Tuning WO2 (sheet) to a chosen maximum gap near the Fermi level by varying the share of O replaced by P

The question here is at which share of O replaced by P the maximum gap near the Fermi level of WO2 (sheet) reaches 1.166 eV, within 0.020 eV. We answer it with PBE calculations in GPAW. We took structures that had already been relaxed with r2SCAN. Runs can be done at 0, 4.17, 7.14 and 12.5 %, but not at any setting in between or beyond.

Our starting point is 12.5 %, which gives 1.066 eV. The value from the first run, taken at one end of the settings, is too low. Settings on one side are all that is left to try. Next comes 7.14 %, giving 1.155 eV. This lies within the tolerance, and we stop here after two runs.